For BeAl (WC type), I look for the pressure at which the lattice parameter c comes to 3.8403 Å, within 0.0010 Å, using SevenNet-0 in SevenNet 0.13.0. The available runs cover 0, 2, 4, 6 and 8 GPa, with nothing in between.

I start at 0 GPa and get 3.8674 Å. The value so far is too high. Since pressure usually shortens the lattice parameters, I move to 2 GPa, which gives 3.8618 Å. A straight line through the last two results points to about 9.7 GPa. I run 8 GPa, the closest setting available, and it gives 3.8402 Å. That is within the tolerance, and the search stops here.